Using the unnamed code with PBE+D3(BJ), 12 crystals that contain bismuth are screened one at a time for a formation energy of -0.601 eV/atom, within 0.020 eV/atom.

The mean atomic mass of every candidate is already known and is listed below.

\begin{tabular}{lr}
\hline
candidate & mean atomic mass (u) \\
\hline
TaBiBr8 (P2/m) & 102.92 \\
Bi3SbTe6 (Pm) & 151.43 \\
BiAsTe2S (R3m) & 114.23 \\
BiAsTe2 (P3m1) & 134.78 \\
InBi2SbTe4S2 (Pm) & 122.91 \\
Bi4Te3S3 (C2/m) & 131.49 \\
Bi2SeS2 (P-3m1) & 112.21 \\
BiSb3Te6 (Cm) & 133.99 \\
BiSb3Te4Se2 (Cm) & 124.26 \\
CdBi2 (I4/mmm) & 176.79 \\
BiSbS3 (P2\_1/m) & 85.38 \\
InBiSe3 (R3m) & 112.14 \\
\hline
\end{tabular}

As earlier results for crystals that contain bismuth show, a higher mean atomic mass usually means a higher formation energy. Candidates are chosen with this in mind.

Starting with CdBi2 gives a formation energy of 0.095 eV/atom.

Too high. Moving to a lower mean atomic mass, the next candidate is InBi2SbTe4S2 (122.91 u), which gives -0.308 eV/atom.

With the result too high, the search moves to InBiSe3, whose mean atomic mass is 112.14 u, a lower value. It yields -0.448 eV/atom.

A straight line through the last two results puts the target at a mean atomic mass of about 100.37 u. Of the remaining candidates, TaBiBr8 comes nearest (102.92 u), and it gives -0.981 eV/atom.

After four runs, the search ends without a candidate. The guiding rule and the data collected place the required mean atomic mass between 102.92 u and 112.14 u, and no remaining untried candidate lies there. Closest result: InBiSe3, with -0.448 eV/atom.